### Target lattice parameter b for HfSnSe4 (single layer): search over share of Hf replaced by Zr

The aim is to find the share of Hf replaced by Zr at which the lattice parameter b of HfSnSe4 (single layer) reaches 6.6612 Å, within 0.0020 Å. This is determined by calculations with PBEsol in VASP. Runs can be performed at 0, 25, 50, 75 and 100 %, and at no other setting.

A first calculation at 100 % gives 6.6865 Å. The first run used the extreme setting at one end of the available range, and its value was already too high. Only settings on one side of it could therefore bring the value down, and the next run used 50 %, which gave 6.6706 Å. A linear estimate based on the last two runs points to about 20 %, and the nearest available setting, 25 %, yields 6.6625 Å. This is within the tolerance, and the search was stopped after three runs.